Which of these 12 films with (010) faces has an ionisation energy of 4.44 eV, within 0.10 eV? I answered this with r2SCAN calculations in the unnamed plane-wave code, one candidate after another.

I list the mean nearest-neighbour distance of each candidate here, as known from earlier calculations.

| candidate | crystal structure | film | mean nearest-neighbour distance (Å) |
|---|---|---|---|
| In5AsP3N(010) | Imm2 | 6.1 Å | 2.4325 |
| Na3Ag2Cl5(010) | Immm | 5.5 Å | 2.7415 |
| ScInN2(010) | C2/m | 6.5 Å | 2.1213 |
| GaIn3P4(010) | Cm | 10.2 Å | 2.4441 |
| NbAlO4(010) | Pbcn | 5.6 Å | 1.7950 |
| TiO2(010) | Pbca | 13.9 Å | 1.8666 |
| Cs6InAs3(010) | P2_1/m | 12.9 Å | 3.2061 |
| Mg2Cd3Te3Se2(010) | Cm | 4.5 Å | 2.6040 |
| Nb2AsP(010) | Imm2 | 3.4 Å | 2.4410 |
| ZrO2(010) | – | 10 Å, O at the surface | 2.0661 |
| CdSiN2(010) | Pna2_1 | 16.7 Å | 1.8499 |
| TlAgSe(010) | Pnma | 4.6 Å | 2.7210 |

For films with (010) faces, earlier results suggest that the ionisation energy is mostly lower when the mean nearest-neighbour distance is larger. I pick the next candidate with this in mind.

The first run, on CdSiN2(010), gives 5.74 eV. Too high, so I move to a larger mean nearest-neighbour distance and pick ScInN2(010) (2.1213 Å). The result is 4.45 eV. That matches the target of 4.44 eV, so the search ends here after two runs.